We calculate the effective electron mass of 11 crystals of space group Cm one after the other with PBE in Quantum ESPRESSO 7.5, until a value lies within 0.01 mₑ of 0.18 mₑ. Lattice parameters and atomic positions were fixed at the values from a PBEsol relaxation. The candidates and their minimum direct gaps, as obtained in earlier calculations, are as follows.

| candidate | minimum direct gap (eV) |
|---|---|
| Al2InN3 | 1.7 |
| B3PN2 | 1.7 |
| AlGaO3 | 3.2 |
| Al2PN | 0.6 |
| Al2GaN3 | 3.3 |
| Zn2CdHgS4 | 0.9 |
| ScIn3N4 | 0.8 |
| Y2SiGeO7 | 4.6 |
| SiGe3Sn2N8 | 1.2 |
| GaInO3 | 1.6 |
| Sc4In3N7 | 1.8 |

For crystals of space group Cm, earlier results indicate that the effective electron mass is mostly larger where the minimum direct gap is larger. The choice of candidates follows this trend.

First, Al2InN3 is calculated. Its effective electron mass is 0.22 mₑ.

To bring the value down, GaInO3 is chosen for its smaller minimum direct gap of 1.6 eV. It yields 0.29 mₑ.

Against expectation, GaInO3 moves the result away from the target. The minimum direct gap is therefore not the only factor, and further candidates follow. Since the value is above the target, the next candidate has a smaller minimum direct gap: Zn2CdHgS4 at 0.9 eV, giving 0.12 mₑ.

Joining the last two results by a straight line gives a minimum direct gap of roughly 1.1 eV. Among those left, SiGe3Sn2N8 is nearest at 1.2 eV. It yields 0.18 mₑ.

This crystal fits the requirement within the tolerance, which completes the search after four runs.